# GaCuS2 (P3m1): finding the biaxial strain in the (0001) plane that gives a chosen volume per atom

We seek the biaxial strain in the (0001) plane at which the volume per atom of GaCuS2 (P3m1) comes to 19.330 Å³, within 0.050 Å³. Each run is a calculation with PBEsol in GPAW 26.7.0. The settings open to calculation are -2, -1, 0, +1 and +2 %.

We begin at 0 %. The result is 18.777 Å³. The value so far is too low. It is known that stretching a crystal usually gives it more volume. The next setting is therefore +1 %, on the side this points to. It gives 19.038 Å³. By a linear estimate, the target lies at about +2.1 %. The closest setting we can use is +2 %, which gives 19.303 Å³. The tolerance is satisfied. The search therefore ends.

For reference, the next table records every run in this section. The rows follow the order in which the runs were made.

```
strain (%)  volume per atom (Å³)
0                         18.777
1                         19.038
2                         19.303
```